At which strain along [111] under uniaxial stress does Si (diamond) have a mean nearest-neighbour distance of 2.3710 Å, to within 0.0007 Å? Calculations with PBE in VASP 6.6.1 are used to answer this. For now, the runs are limited to the settings -0.8, 0, +0.8 and +1.6 %.

At -0.8 %, the first result is 2.3566 Å. So far the result is too low. It is known that stretching a crystal usually moves its atoms apart. Following this, the search moves to +0.8 % and obtains 2.3695 Å. That step went the right way but not far enough, so the next run is at +1.6 %. It gives 2.3713 Å. That is close enough to 2.3710 Å, and the search stops after three runs. Between the runs, an interpolation puts exactly 2.3710 Å at about +1.467 %.